Search for a wanted effective electron mass among crystals of space group C2/m

Out of 15 crystals of space group C2/m, one with an effective electron mass of 0.35 mₑ is wanted, within 0.02 mₑ. The effective electron mass of each candidate is calculated separately, with vdW-DF-C09 in SIESTA. Earlier calculations give the band gap of each candidate, as listed below.

| candidate | band gap (eV) |
|---|---|
| SiGePb2O8 | 0.34 |
| PSeS | 0.36 |
| Si3CO8 | 2.74 |
| Si3GeO8 | 3.38 |
| K4AgAuSb2 | 1.13 |
| BiSeS | 0.59 |
| Sr2HfTiO6 | 2.69 |
| Zr2SiGeO8 | 1.10 |
| Hf2SiGeO8 | 1.37 |
| SbSeS | 0.57 |
| ZrSi3O8 | 2.93 |
| Mg3ZnO4 | 3.21 |
| SiGeSn2O8 | 0.89 |
| AgBiCl4 | 1.44 |
| MgCdH4O4 | 2.34 |

Among crystals of space group C2/m, a larger band gap has mostly gone together with a larger effective electron mass in earlier results, and the search uses this to choose the next candidate.

1. The search begins with Sr2HfTiO6. Its effective electron mass is 0.70 mₑ.
2. Since the value is too high, the next choice is Hf2SiGeO8, with a smaller band gap of 1.37 eV. The result is 0.38 mₑ.
3. A linear estimate from the last two results places the target near a band gap of 1.25 eV. The closest remaining candidate is K4AgAuSb2 (1.13 eV), which gives 0.34 mₑ.

This crystal meets the requirement, and the search ends here.